This section follows a search through 13 crystals of space group Pmmm for a Young's modulus of 554 GPa, with a tolerance of 20 GPa, where each candidate was calculated in turn with HSE06 in the unnamed code. Earlier calculations give the formation energy of every candidate, and these values are collected in the following table.

```
candidate,formation energy (eV/atom)
VNi4Mo,-0.04
Ta3MoC4,-0.51
NiCuPd4Sn2,-0.49
NiCuPdSb,-0.25
AlNiCuIr,-0.45
ZrTa3C4,-0.83
Al4CoNi2Ir,-0.75
InNiCuPd,-0.30
NiCuPdSn,-0.32
VPdPt,-0.50
Al4CoNi2Rh,-0.78
HfTa3C4,-0.84
Al4CoNi2Cu,-0.51
```

Earlier results for crystals of space group Pmmm show that those with a higher formation energy mostly have a lower Young's modulus, and this guided the choice of candidates.

The first candidate is VPdPt, whose Young's modulus comes out as 261 GPa.

As the result falls short of the target, HfTa3C4, with a lower formation energy of −0.84 eV/atom, is calculated next and gives 572 GPa.

This is the crystal the search was looking for, so no further candidates were examined.